# Screening films that contain lithium for a target ionisation energy

For 15 films that contain lithium, the ionisation energy is calculated with HSE06 in VASP, candidate by candidate, until one reaches 7.647 eV within 0.200 eV. These calculations start from structures relaxed with another method, PBEsol. The following table lists the band gap for each candidate, taken from earlier calculations.

\begin{tabular}{lrrr}
\hline
candidate & crystal structure & film & band gap (eV) \\
\hline
Na2LiBi(10-10) & – & 9 Å, Li at the surface & 0.325 \\
KLi3Mg4N4(101) & – & 12 Å, K at the surface & 0.430 \\
Li2Se(111) & antifluorite & 6.9 Å & 4.007 \\
LiAlO2(001) & P4\_12\_12 & 6.3 Å & 5.470 \\
CaLiGaAs2(11-20) & P3m1 & 8.3 Å & 1.304 \\
NaLi9O5(311) & – & 14 Å, Na at the surface & 2.390 \\
BaLiBi(11-20) & P-6m2 & 12.1 Å & 0.445 \\
LiCuBrCl(11-20) & P3m1 & 7.8 Å & 4.117 \\
LiMgN(101) & – & 12 Å, Li at the surface & 2.119 \\
LiBr(10-10) & wurtzite & 14.3 Å & 6.125 \\
Li3ICl2(100) & I4/mmm & 7.8 Å & 4.208 \\
LiInTe2(11-20) & P3m1 & 11.3 Å & 1.709 \\
Li2AgCl3(010) & Immm & 7.9 Å & 4.609 \\
LiSbTe2(10-10) & P-3m1 & 7.4 Å & 1.536 \\
LiNbS2(11-20) & P6\_3/mmc & 8.3 Å & 0.649 \\
\hline
\end{tabular}

Earlier results for films that contain lithium show that those with a larger band gap mostly have a higher ionisation energy. The search uses this to choose the next candidate.

1. For LiCuBrCl(11-20), the first candidate, the result is 6.509 eV.
2. The result lies below the target. Next is LiAlO2(001), whose band gap of 5.470 eV is larger, and the calculation gives 7.526 eV.

The value meets the target 7.647 eV within the tolerance, so this crystal is the result of the search.